### Biaxial strain in the (110) plane and the strain normal to the plane of Al4CuRu (P4/mmm)

PET-OMAD-S calculations in UPET 0.3.1 locate the biaxial strain in the (110) plane that gives Al4CuRu (P4/mmm) a strain normal to the plane of 1.4 %, within 0.2 %. The available runs cover -1.5, -0.75, +0.75 and +1.5 % and no settings in between.

We start at -0.75 % and obtain 0.8 %. The current result is too low, and a crystal that is stretched in a plane usually gets thinner across it. The search therefore tries -1.5 % next and obtains 1.5 %. That meets the target of 1.4 % within the tolerance, and the search stops. Interpolating the results gives about -1.393 % for exactly 1.4 %.